I want to find which of 12 crystals of four elements has a density of 3.905 g/cm³, within 0.200 g/cm³. I calculate the density one candidate at a time with PBEsol in the unnamed code.

Below are the candidates with their known mean atomic mass.

| candidate | structure | mean atomic mass (u) |
|---|---|---|
| ZrHfCN | P4/mmm | 74 |
| MnZnNiRh | Pmmm | 70 |
| TiTaVAl5 | P4/mmm | 52 |
| KScTi2O6 | Amm2 | 28 |
| Sr2ZrTiO6 | P4/mcc | 41 |
| AlIn3AsP3 | Cm | 67 |
| K2TiWO6 | Amm2 | 41 |
| InAu3BiSb | P2_1/m | 173 |
| Sc2AlGaN4 | Cm | 30 |
| SrCaCu2P2 | P-3m1 | 53 |
| Ag2GeTeS2 | Imm2 | 80 |
| BaSr2Ti3O9 | P-3m1 | 40 |

The choice is guided by earlier results for crystals of four elements, where a higher mean atomic mass has mostly come with a higher density.

Starting with ZrHfCN, I obtain a density of 10.193 g/cm³.

To bring the value down I go to a lower mean atomic mass: KScTi2O6 at 28 u gives 3.913 g/cm³.

I stopped here, since this crystal fits the target of 3.905 g/cm³.